Calculations with r2SCAN+D3(BJ) in VASP are used to find the pressure that brings the lattice parameter b of AlGaBN3 (Cm) to 2.799 Å, within 0.002 Å. Calculations are available only at the following settings: 0, 4, 8 and 16 GPa.

A first run is made at 0 GPa. It gives 2.811 Å.

The value so far is too high. Since pressure usually shortens the lattice parameters, the next run uses 4 GPa, which gives 2.798 Å.

With this value inside the tolerance, the search is complete after two runs.

Between the runs, an interpolated value of exactly 2.799 Å lies at about 3.69 GPa.